Candidate by candidate, HSE06@PBE calculations in GPAW 26.7.0 test 16 crystals with the rock-salt structure for a band gap within 0.20 eV of 2.34 eV. The structures come from an earlier relaxation with r2SCAN.

The following table gives the known mean atomic mass of each candidate.

| candidate | mean atomic mass (u) |
|---|---|
| LiF | 12.97 |
| KF | 29.05 |
| RbF | 52.23 |
| KCl | 37.27 |
| BaSe | 108.15 |
| MgSe | 51.64 |
| CsI | 129.91 |
| NaI | 74.95 |
| TlCl | 119.91 |
| SrSe | 83.30 |
| AgCl | 71.66 |
| AgBr | 93.89 |
| CsCl | 84.18 |
| BaTe | 132.47 |
| RbCl | 60.46 |
| KI | 83.00 |

Earlier data on crystals with the rock-salt structure suggest that the mean atomic mass and the band gap move apart: a higher mean atomic mass mostly comes with a smaller band gap. The choice of candidates follows this.

The search starts with NaI. Its band gap is 4.57 eV.

Too high. We turn to BaSe, whose mean atomic mass is higher at 108.15 u, and obtain 2.81 eV.

A linear estimate from the last two results points to a mean atomic mass near 117.02 u. The closest candidate left is TlCl, at 119.91 u, which yields 3.11 eV.

Against expectation, TlCl takes the result further from the target. The mean atomic mass clearly does not settle everything, and the search goes on. To bring the value down, we try CsI, with a mean atomic mass of 129.91 u, which is higher. It returns 4.81 eV.

CsI goes the wrong way, which shows that the mean atomic mass alone does not decide the outcome. We carry on. To bring the value down, we try BaTe, with a mean atomic mass of 132.47 u, which is higher. It returns 2.30 eV.

This is the crystal the search is after, found after five runs.